Searching crystals of four elements for a target maximum zone-centre phonon frequency without LO shift

We search 14 crystals of four elements for a maximum zone-centre phonon frequency without LO shift of 437 cm⁻¹ within 20 cm⁻¹, calculating each candidate separately with PET-OMat-S in UPET 0.3.1. Earlier calculations give the mean nearest-neighbour distance of each candidate, listed below.

```
candidate    structure  mean nearest-neighbour distance (Å)
Ti4ZnGaC2        P-6m2                                2.299
Co6Pd2Si7Ge         Pm                                2.308
HfNbMo2C2         P3m1                                2.163
CuAg3Pd2Sn2         Pm                                2.806
HfTiNb2Si4          Pm                                2.521
GaIn3Sb3As          Cm                                2.696
AlGa4Sb3N2         R3m                                2.272
BaTiFe2O6           R3                                2.043
Zr2TiPtSi4          Pm                                2.540
Na6WGeO8            P2                                2.037
Ti4CrFe2Ni         R3m                                2.543
PdIrSiGe        Pmn2_1                                2.450
Ca3VBiO7          I4mm                                2.085
CeCo2GeSn         I4mm                                2.529
```

The search draws on a trend from earlier results: crystals of four elements with a larger mean nearest-neighbour distance mostly have a lower maximum zone-centre phonon frequency without LO shift.

1. For Ti4CrFe2Ni, the first candidate, the calculation yields 282 cm⁻¹.
2. That is too low, so the next candidate has a smaller mean nearest-neighbour distance: Co6Pd2Si7Ge, at 2.308 Å. It gives 427 cm⁻¹.

That matches the target of 437 cm⁻¹ within the tolerance, and the search ends after two runs.